Matching a volume per atom within crystals that contain yttrium

Among 11 crystals that contain yttrium, one with a volume per atom of 24.8 Å³ (tolerance 0.5 Å³) is wanted. Candidates are calculated singly with PBE in VASP. The candidates and their known mean atomic masses are listed here.

| candidate | mean atomic mass (u) |
|---|---|
| YAl3Fe2 (P6/mmm) | 46.92 |
| LiY6Sc (P-6m2) | 73.17 |
| Y2ScNbO7 (Cm) | 38.88 |
| Y6GaNi2 (Immm) | 80.06 |
| Y3Ni4Ge6 (P2_1/m) | 72.10 |
| Y2Al6CoSi4 (R-3m) | 39.31 |
| Y6CoNi (Pmc2_1) | 81.38 |
| KYCr2O6 (P-6m2) | 32.80 |
| YScO3 (cubic perovskite) | 36.37 |
| Y2GaN3 (P-3m1) | 48.26 |
| Y3Co6NiC2 (P6_3/mmc) | 58.59 |

Among crystals that contain yttrium, a higher mean atomic mass has mostly gone with a larger volume per atom in earlier results. The search uses this to pick candidates.

Starting with YScO3, we obtain a volume per atom of 13.0 Å³. Below the target, so the search turns to a higher mean atomic mass. Y3Ni4Ge6, at 72.10 u, yields 17.1 Å³. That is too low, so a crystal with a higher mean atomic mass comes next: Y6CoNi, with a mean atomic mass of 81.38 u. It gives 26.1 Å³. A straight line through the two latest results suggests a mean atomic mass of about 80.04 u. The next run is for Y6GaNi2, at 80.06 u, and gives 24.8 Å³. With this result, the sought crystal is found and the search is complete.